We want the strain along [1-100] under uniaxial stress at which SiC (R3m) has a volume per atom of 10.36 Å³, to within 0.01 Å³. The runs use MACE-MPA-0 in MACE 0.3.16. The available settings are -3, -2, -1 and 0 %. There are no runs at any other setting.

The first run is at 0 % and gives 10.56 Å³. Current value: too high. The physics says that stretching a crystal usually gives it more volume, so the next setting is -2 %, and it yields 10.43 Å³. A linear estimate from the last two runs gives about -3.1 %. The closest available setting is -3 %, and it gives 10.37 Å³. That is within the tolerance, so the search stops here.